Searching crystals that contain nitrogen for a target refractive index

The aim is to find, among 11 crystals that contain nitrogen, one with a refractive index of 2.32, within a tolerance of 0.05. The calculations use PBEsol in Quantum ESPRESSO and are done one candidate at a time. Earlier calculations provide the minimum direct gap for all candidates. They are collected here.

| candidate | structure | minimum direct gap (eV) |
|---|---|---|
| Sr2BN2Cl | R-3m | 2.94 |
| Si5GeN8 | F-43m | 3.47 |
| Al5GaN6 | P31m | 3.68 |
| AlN | zinc blende | 4.05 |
| YInN2 | P-4m2 | 1.45 |
| MgCd2C3N6 | C2/m | 2.55 |
| Sc2AlN3 | I-4m2 | 2.35 |
| AlGa2BN4 | P-42m | 2.88 |
| ScAl2In3N6 | P31m | 1.27 |
| WN2 | P-6m2 | 1.41 |
| ScInBN3 | P3m1 | 1.50 |

For crystals that contain nitrogen, earlier results suggest that a larger minimum direct gap usually comes with a lower refractive index, and the search follows this.

1. First we calculate Al5GaN6, which gives 2.18.
2. Since the value falls short of the target, Si5GeN8 was taken next because of its smaller minimum direct gap of 3.47 eV. The result is 2.35.

The search therefore ends with this crystal.